Finding the share of Ag replaced by Au at which La3Ag4Sn4 (Immm) reaches a target density

For La3Ag4Sn4 (Immm), the share of Ag replaced by Au giving a density of 8.8 g/cm³ within 0.1 g/cm³ is located with PBEsol calculations in the unnamed code. Computations were restricted to 0, 25, 50, 75 and 100 %.

We start at 0 %, which gives 8.2 g/cm³. The first run used an extreme setting and gave a value below the target, so only settings on one side remain. The next is 25 %, which gives 8.8 g/cm³. The target of 8.8 g/cm³ is thus met within tolerance, after two runs.